Among 8 crystals that contain gallium, I searched for one whose minimum direct gap equals 0.55 eV to within 0.02 eV, using LDA calculations in VASP, one candidate at a time. The crystal structures had been relaxed with PBE+D3(BJ) before these calculations.

I used the already known mean atomic masses of the candidates, collected in the following table.

| candidate | mean atomic mass (u) |
|---|---|
| GaAuCl4 (C2/m) | 68 |
| Ga4TeSe3 (P3m1) | 80 |
| GaCuCl4 (C2/m) | 46 |
| GaSe (R3m) | 74 |
| Ga4Te2SeS (P3m1) | 81 |
| GaSe (P-6m2) | 74 |
| Ga3In3Te2Se4 (Cm) | 94 |
| GaTe (C2/m) | 99 |

In earlier results for crystals that contain gallium, the ones whose mean atomic mass is higher mostly have a minimum direct gap that is smaller. This trend, which I apply only within crystals that contain gallium, guided the choice.

The first candidate is Ga4Te2SeS, whose minimum direct gap comes out as 0.45 eV. Since the result falls short of the target, the next candidate has a lower mean atomic mass. I took GaSe (R3m) (74 u) and obtained 0.55 eV. This crystal is therefore the one I was looking for.